For BaSrCa2Ti4O12 (I4/mmm), the biaxial strain in the (001) plane is varied until the band gap equals 1.669 eV within 0.007 eV. All runs use PBE in VASP 6.6.1. Only the settings 0, +1, +2 and +3 % can be used for runs.

A first run at 0 % gives 1.808 eV.

An extreme setting was used first and produced a result above the target. Only one side of the range is left to search. +2 % gave 1.712 eV.

The last two runs, joined by a straight line, point to about +2.9 %. At +3 %, the nearest available, 1.672 eV is obtained.

With this, the target of 1.669 eV is matched within the tolerance. The search ends here.